Among 8 crystals of space group Pnnm, we look for one whose formation energy comes to −0.5213 eV/atom, allowing 0.0100 eV/atom either way. We calculate the formation energy with PBE in Quantum ESPRESSO, one crystal at a time. We already know the mean atomic mass of every candidate. It is shown in the table below.

| candidate | mean atomic mass (u) |
|---|---|
| RuAs2 | 83.64 |
| RuSb2 | 114.86 |
| RuP2 | 54.34 |
| RuSe2 | 86.34 |
| ZrMoN2 | 53.80 |
| InSe | 96.90 |
| InTe | 121.21 |
| InS | 73.44 |

When we choose among the candidates, a pattern from earlier results helps. In crystals of space group Pnnm, those with a higher mean atomic mass mostly also have a higher formation energy.

1. First we take InTe, for which the formation energy is −0.2761 eV/atom.
2. Since the value exceeds the target, the next candidate should have a lower mean atomic mass. The calculation for RuSe2, whose mean atomic mass is 86.34 u, gives −0.4057 eV/atom.
3. From a straight line through the two most recent results, we aim for a mean atomic mass of about 55.24 u. The nearest candidate left is RuP2, at 54.34 u, and the calculation gives −0.6341 eV/atom.
4. The last two results define a straight line, and that line meets the target at a mean atomic mass of about 70.14 u. Of the remaining candidates, InS, with 73.44 u, is the best match. It gives −0.5196 eV/atom.

Because this result is within the tolerance, this crystal is the one we were looking for.